Using PET-OMAD-S in UPET 0.3.1, we calculate the Young's modulus of 11 crystals of four elements in sequence until one reaches 132.93 GPa within 9.00 GPa. Earlier calculations give the formation energy of each candidate:

```
candidate,structure,formation energy (eV/atom)
Al2GaP2N,Imm2,-0.5759
Y2Sc2InN5,I4/mmm,-1.4939
CuAgPdSb,P3m1,0.1120
In2B2Sb3P,P3m1,0.2755
Al2GaAs2P,I-4m2,-0.4299
HfTi2TaN4,P3m1,-1.7403
Mg2Be4PN3,Cm,-0.8142
AlGa2As2P,Imm2,-0.3842
ZrTa3Al2C2,P3m1,-0.6220
Al4SbP2N,P-4m2,-0.4398
TaWMoAs3,P-6m2,-0.2566
```

Among crystals of four elements, previous calculations indicate that those with a higher formation energy tend to have a lower Young's modulus. The search uses this trend. The first candidate is AlGa2As2P, with a Young's modulus of 97.32 GPa. Since the value lies below the target, we choose Al2GaP2N, a crystal with a lower formation energy (-0.5759 eV/atom). It returns 138.26 GPa. This crystal meets the target of 132.93 GPa within the tolerance, so the search stops here.